# VMoSe2S2 (P-6m2): finding the pressure that gives a chosen maximum atomic spin moment

For VMoSe2S2 (P-6m2), the aim is a maximum atomic spin moment of 0.68 μB within 0.01 μB. The pressure is varied, and each setting is calculated with PBE+D3(BJ) in VASP. We were able to run the calculations at 0, 1.5, 3 and 4.5 GPa, and at no other settings.

At 0 GPa, the starting point, the result is 0.79 μB.

The starting setting was at one end of the range, and the value it produced is too high. This leaves only settings on one side to try. We therefore continue with 1.5 GPa, which yields 0.76 μB.

Drawing a straight line through the two most recent points gives roughly 5.5 GPa for the target. The closest setting we can use is 4.5 GPa, and it yields 0.69 μB.

This lies within the tolerance, which completes the search.